Which of 10 crystals that contain molybdenum has a density of 8.7 g/cm³, within 0.3 g/cm³? To answer this, the density is calculated for one candidate at a time with PBEsol in VASP. The table below gives the known mean atomic mass of each candidate.

```
candidate,structure,mean atomic mass (u)
TaCo3Ir3Mo,Amm2,128.79
Ta2WMo2C5,P3m1,79.77
TiRuMo2CN,Imm2,61.14
PtMo2,R32,128.99
MoN,P6_3/mmc,54.98
WMoO5,Amm2,51.40
Sr2MoO4,I4/mmm,47.88
NiMo2,P-3m1,83.53
HfMo3N4,P-3m1,65.30
AlRuMo2,Heusler,79.99
```

Among crystals that contain molybdenum, a higher mean atomic mass has mostly gone with a higher density in earlier results, and the choice of candidates is guided by this.

The first candidate is PtMo2, with a density of 14.2 g/cm³. The result is above the target, which points to a crystal with a lower mean atomic mass. AlRuMo2, whose mean atomic mass is 79.99 u, gives 9.1 g/cm³. Joining the last two results by a straight line gives a mean atomic mass of about 76.15 u for the target. Ta2WMo2C5, with 79.77 u, is the closest of those remaining and gives 12.4 g/cm³. With Ta2WMo2C5 the result moves the wrong way, so the mean atomic mass is only a rough guide. The search continues from here. Since the result exceeds the target, Sr2MoO4 is chosen next for its lower mean atomic mass of 47.88 u. Its value is 5.8 g/cm³. On a straight line through the two latest results, the target corresponds to a mean atomic mass of about 61.89 u. Among the remaining candidates TiRuMo2CN is nearest, with 61.14 u. Its value is 8.7 g/cm³. This is the crystal sought, as its value is close enough to 8.7 g/cm³.